The elastic constant C11 of crystals of space group I4/mmm that contain oxygen and the search for a target value

The aim is to find which of 14 crystals of space group I4/mmm that contain oxygen has an elastic constant C11 of 200.20 GPa, within 7.00 GPa. The elastic constant C11 is calculated for one candidate at a time with SevenNet-0 in SevenNet. Earlier calculations provide the volume per atom of each candidate, as listed below.

| candidate | volume per atom (Å³) |
|---|---|
| Sr4Sb2O | 30.859 |
| Sr4P2O | 26.757 |
| Ca2PdCl2O2 | 17.413 |
| Ba3V2O7 | 14.695 |
| Ga2SeO2 | 13.620 |
| Sr4Bi2O | 32.198 |
| Ba4SrO5 | 21.252 |
| Mg5Cu2O7 | 9.636 |
| CaZn2O3 | 11.524 |
| CaLa2Cu2O6 | 13.067 |
| Ba2NbO4 | 16.773 |
| Zr2NbO6 | 11.096 |
| Sr4As2O | 28.020 |
| SrCaCr2O4 | 13.713 |

The next candidate was chosen using a trend from earlier results for crystals of space group I4/mmm that contain oxygen: a larger volume per atom mostly goes with a lower elastic constant C11. The first calculation, for Sr4P2O, gives 83.99 GPa. Since the value is too low, the next candidate is Ba3V2O7, with a smaller volume per atom of 14.695 Å³. Its result is 146.60 GPa. Because this is too low, we move to a smaller volume per atom and calculate Mg5Cu2O7, whose volume per atom is 9.636 Å³. This gives 253.58 GPa. A straight line through the last two results suggests a volume per atom near 12.160 Å³. Of those remaining, CaZn2O3 (11.524 Å³) is closest, and it gives 196.49 GPa. The search stopped here, since this crystal gives the required value within the tolerance.